**Finding the right share of Sn replaced by Ti for a chosen lattice parameter a in SnO2 (rutile)**

At which share of Sn replaced by Ti does the lattice parameter a of SnO2 (rutile) reach 4.6282 Å, to within 0.0090 Å? Calculations with HSE06 in the unnamed code can answer that. Not every setting is open to calculation. Runs can be carried out at 0, 25, 50, 75 and 100 % only.

A first calculation is made at 0 %. It returns 4.7553 Å. With the first run at a limit of the range and its value too high, the remaining candidates all lie on one side. Trying 25 % next gives 4.7116 Å. A straight line through the last two runs reaches the target at about 73 %. The nearest available setting is 75 %, which gives 4.6283 Å. That is within the tolerance, so the search ends after three runs.

All the runs mentioned so far appear in the table below, listed in the order in which they were made.

```
share replaced (%)   a (Å)
0                   4.7553
25                  4.7116
75                  4.6283
```